At which biaxial strain in the (111) plane does the in-plane stress of Ga4PN3 (P-43m) reach 4.737 GPa, within 0.600 GPa? Calculations with PET-OMAD-S in UPET 0.3.1 can answer this. Runs were possible at a fixed set of settings only. These were -2, -1, +1 and +2 %.

The first run is at -1 %. It gives -3.220 GPa.

The current value is too low. Here the physics helps, since more stretching needs more tensile stress. The next setting is therefore +1 %. It gives 3.006 GPa.

Draw a straight line through the last two points. It reaches the target near +1.6 %. At +2 %, the nearest option, the result is 5.805 GPa.

The search ends without a match. The target of 4.737 GPa lies between the results for +1 % and +2 %, two neighbouring settings. Neither result is within the tolerance. The closest is +2 %, with 5.805 GPa. A straight line between the two results reaches the target at about +1.6 %.